IrO2 (rutile), mean nearest-neighbour distance. Want 1.982 Å, within 0.003 Å. Will scan biaxial strain in the (001) plane. PBEsol calculations in the unnamed code. Settings are limited to -2.4, -1.2, 0, +1.2 and +2.4 %. Other values cannot be run.

First calculation at 0 % gives 1.953 Å. The result is too low. From physics, stretching a crystal usually moves its atoms apart. So the search goes to +2.4 %. It gives 1.982 Å. Close enough to 1.982 Å. Search done after two runs.